The aim was to find the shear strain between [1-100] and [0001] at which the band gap of Si3N4 (P31c) reached 5.061 eV, within 0.004 eV. Each run was a GFN1-xTB calculation in tblite 0.8.0. Before these calculations, all structures were relaxed with PBE. The calculations could be set up only at the following settings: 0, +1.5, +3 and +4.5 %.

The search began at 0 %, which gave 5.101 eV.

Starting from an extreme setting gave a value that was too high. With every remaining setting on one side, +1.5 % was tried next, and the result was 5.088 eV.

The straight line through the two latest points met the target at about +4.6 %. At +4.5 %, the nearest available setting, the result was 5.016 eV.

From the last two runs, a linear estimate placed the target near +2.6 %. The closest setting that could be used was +3 %, where the value was 5.060 eV.

Since this lay within the tolerance, the search was complete.